Identifying one of the crystals with the zinc-blende structure with a specified maximum zone-centre phonon frequency without LO shift

This entry records a search among 13 crystals with the zinc-blende structure for one with a maximum zone-centre phonon frequency without LO shift of 198 cm⁻¹, to within 20 cm⁻¹. Candidates are calculated one after another using rSCAN in GPAW. For each candidate, the volume per atom is available from earlier work and is summarised here.

| candidate | volume per atom (Å³) |
|---|---|
| CdSe | 28.691 |
| SiC | 10.332 |
| BAs | 13.682 |
| GaAs | 22.914 |
| InN | 15.520 |
| AlP | 20.480 |
| CdTe | 34.987 |
| ZnSe | 22.557 |
| GePb | 31.865 |
| AlSb | 29.347 |
| GaP | 20.541 |
| InP | 25.577 |
| PtGe | 21.553 |

Previous results for crystals with the zinc-blende structure point to an opposing tendency, namely that a larger volume per atom mostly accompanies a lower maximum zone-centre phonon frequency without LO shift. This informs the choice.

The first calculation, for GaAs, yielded 272 cm⁻¹. The result exceeds the target. The next candidate is therefore InP, whose volume per atom is larger at 25.577 Å³. Its result was 297 cm⁻¹. The rule of thumb did not hold for InP, whose result lies further from the target. The volume per atom alone is not decisive, so the search proceeds. As the value is too high, the search moved to a larger volume per atom, choosing AlSb (29.347 Å³). The calculation gave 315 cm⁻¹. The result for AlSb moved away from the target, contrary to the rule of thumb. The volume per atom is evidently not the sole factor. The search continues. As the value is too high, the search moved to a larger volume per atom, choosing CdTe (34.987 Å³). The calculation gave 136 cm⁻¹. The straight line through the two latest results met the target at a volume per atom of about 33.033 Å³, and GePb, at 31.865 Å³, was the nearest candidate left. It gave 184 cm⁻¹. The result matches the target of 198 cm⁻¹, so this is the crystal that was looked for. The search took five runs.